At which pressure does the volume per atom of BaMgSe2 (R-3m) come to 27.26 Å³, within 0.10 Å³? This is determined from PBEsol calculations carried out in GPAW. The set of settings at which runs are possible is limited to 0, 2, 4 and 6 GPa.

The initial run is made at 2 GPa and yields 26.20 Å³.

The current value is too low. It is known that pressure lowers the volume per atom. The search therefore moves to 0 GPa, which yields 27.21 Å³.

This value meets the target of 27.26 Å³ within the tolerance, and no further run is needed.